Goal: an effective electron mass of 0.53 mₑ, within 0.03 mₑ, among 12 crystals of four elements. The effective electron mass comes from PBEsol calculations in GPAW 26.7.0, one candidate at a time.

Earlier calculations already give the band gap for every candidate. These values are collected in the following table.

| candidate | structure | band gap (eV) |
|---|---|---|
| ZnAl2SiN4 | Pm | 2.39 |
| CsRbSnF6 | P-3m1 | 5.54 |
| TiZnSb2S6 | R3 | 0.69 |
| KCrAs2S7 | C2 | 0.44 |
| Si2Bi3PO14 | P1 | 0.58 |
| RbKCa2F6 | Fm-3m | 6.36 |
| AlGaCu2O4 | Pnnm | 1.44 |
| BaZrB2O6 | R-3 | 4.32 |
| AlGa2SbAs2 | Imm2 | 0.42 |
| LuY2ScO6 | P-6m2 | 3.03 |
| SiGeSnSe6 | P2 | 0.32 |
| ZnSnSeS | P3m1 | 0.62 |

Among crystals of four elements, the band gap and the effective electron mass have mostly risen together in earlier results: where the band gap is larger, the effective electron mass is usually larger. The search uses this as a guide.

Starting with CsRbSnF6, the effective electron mass is 0.64 mₑ.

Above target. The next choice is BaZrB2O6, with a smaller band gap of 4.32 eV, giving 1.29 mₑ.

Against the tendency, BaZrB2O6 moved the value away from the target. Band gap is clearly not all that counts. I continue. Since the value is too high, a smaller band gap is needed. SiGeSnSe6 has 0.32 eV and gives 0.08 mₑ.

A straight line through the last two results puts the target at a band gap of about 1.81 eV. Of those left, AlGaCu2O4 comes nearest (1.44 eV). It gives 0.54 mₑ.

That matches the target of 0.53 mₑ, and the search stops after four runs.